For Si7GeC8 (R3m), we search for the strain along [0001] under uniaxial stress that gives a volume per atom of 10.484 Å³, with a tolerance of 0.020 Å³. The calculations use PBE in VASP. You can pick from -3, -2, -1 and 0 %, and no other settings are possible for the runs.

Our starting point is 0 %, with a result of 10.704 Å³. It helps to remember that stretching a crystal usually gives it more volume. Our value is too high, so -2 % is the next setting on the right side, and it gives 10.532 Å³. A linear estimate from the last two runs points to about -2.6 %. We take -3 %, the closest available setting, and get 10.448 Å³. Between -3 % and -2 % there is no further setting to try, and neither of them lands within the tolerance of the target. Of the two, -3 % comes closest with 10.448 Å³. If we draw a straight line between the results, 10.484 Å³ is reached at about -2.6 %.